**Finding the share of Se replaced by S that gives ScSbTe2Se (single layer) a desired lattice parameter a**

Calculations with PBE in CP2K 2026.2 are used to determine the share of Se replaced by S at which ScSbTe2Se (single layer) reaches a lattice parameter a of 4.1140 Å, allowing a deviation of 0.0030 Å. Calculations are available only at 0, 33.3, 66.7 and 100 %, so the answer can be given only in terms of these settings.

The first setting tried is 0 %, which gives 4.1528 Å. With the first run at one end of the range producing a value that was too high, only settings lying on one side were left to examine. Of these, 66.7 % came next, and the result was 4.1127 Å. With this value inside the tolerance, the search is complete, having taken two runs in total.